Target: a Young's modulus of 20 GPa, give or take 4 GPa. Candidates: 10 crystals of space group P-4m2. Method: SevenNet-l3i5+D3(BJ) in SevenNet, one crystal per run. The table lists the formation energy of every candidate, taken from earlier calculations.

| candidate | formation energy (eV/atom) |
|---|---|
| Zr2NiPtGe2 | -0.884 |
| Hf2NiPtGe2 | -0.868 |
| ZnCdSe2 | -0.602 |
| Ti2NiPtGe2 | -0.809 |
| SiGeS4 | -0.545 |
| Ga2AsP | -0.362 |
| InBN2 | -0.081 |
| KNa3Se2 | -1.085 |
| TiSiS4 | -0.881 |
| K3NaSe2 | -1.116 |

Earlier results on crystals of space group P-4m2 link the two properties. Where the formation energy is higher, the Young's modulus is mostly higher as well, and this guides which candidate to try.

The first crystal calculated is Ga2AsP. Result: 89 GPa. Too high. So next a crystal with a lower formation energy: ZnCdSe2, whose formation energy is -0.602 eV/atom. It gives 40 GPa. The last two results, on a straight line, point to a formation energy of about -0.700 eV/atom. Ti2NiPtGe2 is closest with -0.809 eV/atom and gives 135 GPa. That is further off, although the formation energy of Ti2NiPtGe2 pointed the other way. So the formation energy is only a guide. The search continues. Since that is too high, we pick a crystal with a lower formation energy, namely K3NaSe2 at -1.116 eV/atom. It gives 18 GPa. This crystal meets the condition, and the search ends here.